Goal: find the pressure that brings the volume per atom of ZnNiSn2 (P-3m1) to 18.58 Å³ within 0.06 Å³, using PBEsol calculations in GPAW 26.7.0. Only the following settings can be run: 0, 2.5, 5 and 7.5 GPa.

My first setting was 5 GPa, which gives 17.71 Å³. The value so far is too low. Since pressure lowers the volume per atom, I moved to 0 GPa, which gave 18.61 Å³. That is within tolerance, so I stopped there. Exactly 18.58 Å³ would need about 0.17 GPa, interpolated between the runs.